### Finding the biaxial strain in the (010) plane for a set volume per atom in ZrHfTi2Se8 (C222)

At which biaxial strain in the (010) plane does the volume per atom of ZrHfTi2Se8 (C222) come to 24.43 Å³, within 0.02 Å³? Calculations with GFN1-xTB in tblite answer this. Runs are possible at -2.25, -1.5, -0.75 and 0 % only.

The search begins at 0 %, which yields 24.04 Å³. The opening run takes the outermost setting and falls short of the target. No setting lies further out, so the next candidate is −1.5 %. It gives 24.21 Å³. Continuing the same way, the search tries −2.25 %, which yields 24.42 Å³. The run at −2.25 % meets the target of 24.43 Å³ with 24.42 Å³, after three runs in all.